## A search among crystals of space group P-42m that contain sulfur for a given Debye temperature

To identify which of 9 crystals of space group P-42m that contain sulfur has a Debye temperature of 244 K, within 5 K, candidates are calculated singly with Stillinger-Weber in LAMMPS 22 Jul 2025.

The mean atomic mass of each candidate is already known and is listed below.

| candidate | mean atomic mass (u) |
|---|---|
| ZnCdHg2S4 | 88 |
| Zn4TeSeS2 | 67 |
| Hg4Te2SeS | 146 |
| Zn4Te2SeS | 78 |
| Hg4TeSe2S | 140 |
| Cd4Te2SeS | 102 |
| Zn2CdHgS4 | 72 |
| Zn4TeSe2S | 72 |
| Cd4TeSe2S | 96 |

As a guide, earlier data on crystals of space group P-42m that contain sulfur show that the Debye temperature is mostly lower for those whose mean atomic mass is higher.

First, Hg4TeSe2S is calculated. Its Debye temperature is 165 K. With the result too low, the search turns to a lower mean atomic mass. Cd4TeSe2S, with 96 u, gives 248 K. This matches the target within the tolerance, so this crystal is the one sought.